The question addressed here is which thickness of a film with (010) faces brings the density of states near the Fermi level of TiTaGe2 (Amm2) to 0.825 states/eV per atom, to within 0.010 states/eV per atom, and it is answered by a series of PBE calculations with GPAW. Within the present set of calculations, the setting can take only the values 4.5, 6.1, 7.6 and 9.1 Å, and values in between are not accessible.

Starting at 7.6 Å, we obtain 0.855 states/eV per atom. Because the value is too high and the direction of the change is not yet known, a second calculation is carried out at 9.1 Å, giving 0.825 states/eV per atom. The target of 0.825 states/eV per atom is thus met within the tolerance, which concludes the search.